Which of these 9 crystals of four elements has a mean nearest-neighbour distance of 2.4153 Å? We accept anything within 0.0200 Å and check candidates one by one with vdW-DF-cx calculations in SIESTA 5.4.2. The mean atomic mass is known for each crystal on the list:

```
candidate           mean atomic mass (u)
Sr2HfTiO6 (Fm-3m)                  49.76
Sr2TiNbO6 (P4/mmm)                 41.20
Al4SbAs2P (R3m)                    51.31
MgZnSeS (R3m)                      50.18
TiTa2Nb2N5 (R-3m)                  66.56
MgZnTeSe (R3m)                     74.06
YSc6InN8 (Cmmm)                    36.59
Cs4ZnHgCl8 (Pm)                    77.23
TiZnCu2Se4 (I-42m)                 69.53
```

To choose the next candidate, we lean on earlier results for crystals of four elements, which show that those with a higher mean atomic mass mostly have a larger mean nearest-neighbour distance.

We start with YSc6InN8, and its mean nearest-neighbour distance comes out as 2.2462 Å.

As the result falls short of the target, Sr2HfTiO6, with a higher mean atomic mass of 49.76 u, is calculated next and gives 2.1362 Å.

With Sr2HfTiO6 we actually got further from the target, which the rule of thumb didn't predict. Clearly the mean atomic mass doesn't decide everything. As the result falls short of the target, TiZnCu2Se4, with a higher mean atomic mass of 69.53 u, is calculated next and gives 2.4325 Å.

So this crystal is the one we wanted, and we are done.